Calculations with PBEsol in GPAW are used to find the pressure for which ZrO2 (fluorite) attains a band gap of 3.35 eV, to within 0.01 eV. The settings considered here are restricted to 0, 3, 6, 9 and 12 GPa.

The search is begun at 0 GPa, where 3.33 eV is found. The first calculation used the setting at one end of the range and gave a value below the target. The search was accordingly restricted to the remaining side, where 3 GPa yielded 3.36 eV. The target is thus reached within the tolerance, and the search was completed after two runs.